Selecting one of the films with (100) faces by its work function

This section looks for a work function of 4.19 eV among 9 films with (100) faces, with a tolerance of 0.04 eV. Calculations use optB88-vdW in SIESTA and are done one by one.

Earlier calculations provide the mean nearest-neighbour distance for all candidates. They are listed here.

| candidate | crystal structure | film | mean nearest-neighbour distance (Å) |
|---|---|---|---|
| Ni2SiGe(100) | Pmn2_1 | 10.2 Å | 2.311 |
| NiSi(100) | Pnma | 10.3 Å | 2.302 |
| TiMoSi2(100) | P2_1/m | 9.7 Å | 2.527 |
| InAg3(100) | I4/mmm | 6.3 Å | 2.931 |
| IrTe2(100) | C2/m | 10.1 Å | 2.646 |
| CuAgO(100) | P4_322 | 8.8 Å | 1.938 |
| CdAg2(100) | Immm | 9.1 Å | 2.906 |
| SnSb(100) | I-4m2 | 6.1 Å | 3.139 |
| TiVNiGe(100) | Pmn2_1 | 4.2 Å | 2.392 |

For films with (100) faces, a larger mean nearest-neighbour distance mostly goes with a smaller work function. The choice of candidate follows this.

1. First candidate: IrTe2(100). Result: 4.90 eV.
2. Too high. Next is SnSb(100), whose mean nearest-neighbour distance is larger at 3.139 Å. The result is 3.99 eV.
3. Drawing a straight line through the last two results gives a mean nearest-neighbour distance near 3.031 Å. Next is InAg3(100), with 2.931 Å. It gives 4.19 eV.

That is within the tolerance, so this crystal is the one sought. The search took three runs.